The question here is which of 9 crystals that contain molybdenum has a mean nearest-neighbour distance of 1.94 Å, to within 0.02 Å. I calculated the mean nearest-neighbour distance of the candidates one after another with PET-OMat-S, using UPET 0.3.1. The mean atomic mass of each candidate is already known and is listed in the table below.

```
candidate          mean atomic mass (u)
AgMo3 (Pm-3n)                     98.93
W4Mo (C2/m)                      166.26
NbCo6Mo (P4/mmm)                  67.81
ZrHfMo2O8 (C222)                  49.13
MoAs2 (Pa-3)                      81.93
Cr4WMo3N8 (P-3m1)                 49.48
FeMo (P4/nmm)                     75.90
TiMoN (I4_1md)                    52.61
HfTi2MoO8 (P422)                  41.51
```

I chose candidates using a trend seen in earlier results for crystals that contain molybdenum: those with a higher mean atomic mass mostly also have a larger mean nearest-neighbour distance.

I started the search with MoAs2, whose mean nearest-neighbour distance came out as 2.56 Å. That is too high. Moving to a lower mean atomic mass, I calculated HfTi2MoO8, whose mean atomic mass is 41.51 u, and found 1.94 Å. This matches the target of 1.94 Å within the tolerance, so the search ended here after two runs.